13 films that contain gallium. Looking for a work function of 4.15 eV (within 0.04 eV). One calculation per candidate, PBEsol in VASP 6.6.1.

Mean nearest-neighbour distance of the candidates, from earlier calculations:

| candidate | crystal structure | film | mean nearest-neighbour distance (Å) |
|---|---|---|---|
| Al5Ga2Cu7(11-20) | – | 10 Å, Ga at the surface | 2.48 |
| LuGa3(111) | Cu3Au type | 9.6 Å | 2.87 |
| Ga2InSb2As(100) | I-4m2 | 11.0 Å | 2.81 |
| La2MnGa6(111) | Fm-3m | 5.1 Å | 2.61 |
| Ti2AlGa(110) | Pmmm | 9.2 Å | 2.74 |
| Ga2InB2P5(100) | I-4m2 | 7.2 Å | 2.14 |
| Ti3Al2Ga(100) | C2/m | 12.6 Å | 2.75 |
| LaGaSb2(110) | C222_1 | 4.3 Å | 2.76 |
| GaInAu2Sn(0001) | – | 13 Å, Sn at the surface | 2.71 |
| Ga3Sb2P(100) | Imm2 | 6.2 Å | 2.45 |
| Sr5Al12Ga8(100) | – | 11 Å, Ga at the surface | 2.77 |
| AlGaAu(110) | P4mm | 10.8 Å | 2.58 |
| AlGa2As2N(100) | Imm2 | 5.6 Å | 2.17 |

Among films that contain gallium, earlier results link a larger mean nearest-neighbour distance to a smaller work function in most cases. The choice follows this. Started with Ti2AlGa(110). Got 4.37 eV. Too high. Next comes LuGa3(111), whose mean nearest-neighbour distance is larger at 2.87 Å. Its result is 4.15 eV. This is the crystal we were looking for. The search ends.